Among 11 films with (11-20) faces, which one has an ionisation energy of 6.33 eV, within 0.06 eV? We calculate the ionisation energy one candidate at a time with HSEsol in VASP 6.6.1. The geometries used here come from an earlier relaxation with PBE. To start with, this is the band gap of each candidate from earlier calculations:

\begin{tabular}{lrrr}
\hline
candidate & crystal structure & film & band gap (eV) \\
\hline
CuAgCl2(11-20) & P3m1 & 3.9 Å & 2.957 \\
ZnSnAs2(11-20) & P3m1 & 4.2 Å & 1.928 \\
Al2CS(11-20) & R3m & 10.4 Å & 1.675 \\
Cd2TeSe(11-20) & P3m1 & 6.8 Å & 2.411 \\
Sn2SeS(11-20) & R-3m & 8.4 Å & 1.403 \\
LaCuO2(11-20) & – & 8 Å, La at the surface & 3.562 \\
MgAlGaO4(11-20) & R3m & 4.8 Å & 4.297 \\
B2PN(11-20) & R3m & 7.3 Å & 1.060 \\
Y3C2I(11-20) & P-3m1 & 3.7 Å & 0.373 \\
Al2GaSbAs2(11-20) & P3m1 & 8.4 Å & 1.530 \\
Ge2SnTeSe2(11-20) & P3m1 & 8.3 Å & 1.183 \\
\hline
\end{tabular}

Earlier results for films with (11-20) faces show that a larger band gap mostly goes with a higher ionisation energy, and we use that to pick the next candidate.

The first candidate is B2PN(11-20), with an ionisation energy of 5.54 eV. Since that is too low, Al2CS(11-20), with a larger band gap of 1.675 eV, is next. Result: 5.31 eV. For Al2CS(11-20) the rule of thumb fails, and the result drifts away from the target. So the band gap isn't everything, and we carry on. We're below the target, so we pick Cd2TeSe(11-20), whose band gap of 2.411 eV is larger. That gives 6.21 eV. A straight line through the last two results puts the target at a band gap of about 2.509 eV. Among the candidates left, CuAgCl2(11-20) comes nearest with 2.957 eV, and it gives 6.32 eV. So this is the crystal we were looking for.